For Sr2TiPbO6 (Amm2), we look for the pressure at which the mean nearest-neighbour distance equals 2.0699 Å within a tolerance of 0.0002 Å. The answer is found by running MACE-MPA-0 calculations in MACE at several settings. The settings available for runs are 0, 3, 6, 9 and 12 GPa, and each run uses exactly one of them.

Starting at 0 GPa, the value obtained is 2.0781 Å. The result up to here was too high. Given that pressure usually brings the atoms closer together, the appropriate next setting was 3 GPa, and it gave 2.0742 Å. Drawing a straight line through the two most recent results puts the target at about 6.3 GPa. The closest setting that can be used is 6 GPa, which gives 2.0721 Å.

A linear estimate from the last two runs places the target near 9.1 GPa, so the next run is made at the nearest available setting, 9 GPa. It yields 2.0705 Å. The previous step was in the right direction but too small. A run further on, at 12 GPa, returns 2.0695 Å. No available setting gives a result within the tolerance of the target. The two neighbouring settings 9 GPa and 12 GPa bracket 2.0699 Å, and the closer of them, 12 GPa, gives 2.0695 Å. A straight line between their results would reach the target at about 10.8 GPa.